**Crystals of space group P-4m2: picking one by its band gap**

We have 11 crystals of space group P-4m2 and want one whose band gap is 0.51 eV, give or take 0.09 eV. We calculate the band gap for one candidate after another with mBJ in VASP. The structures we start from come out of an earlier relaxation with PBEsol, not with the method used here. We already know the mean atomic mass of every candidate, so we list it here:

\begin{tabular}{lr}
\hline
candidate & mean atomic mass (u) \\
\hline
GaInP2 & 62 \\
MgCdO2 & 42 \\
InAlSb2 & 96 \\
GaInN2 & 53 \\
CdZnS2 & 60 \\
GaInAs2 & 84 \\
ScInN2 & 47 \\
GaAlAs2 & 62 \\
In2SbP & 96 \\
GaInSb2 & 107 \\
MgHgO2 & 64 \\
\hline
\end{tabular}

We lean on a trend from earlier results. In crystals of space group P-4m2, the ones with a higher mean atomic mass mostly show a smaller band gap, and that tells us where to look. First up is InAlSb2. It comes out at 1.19 eV. Since we're above the target, we try GaInSb2, with its higher mean atomic mass of 107 u. It gives 0.44 eV. This crystal fits 0.51 eV, and the search ends here after two runs.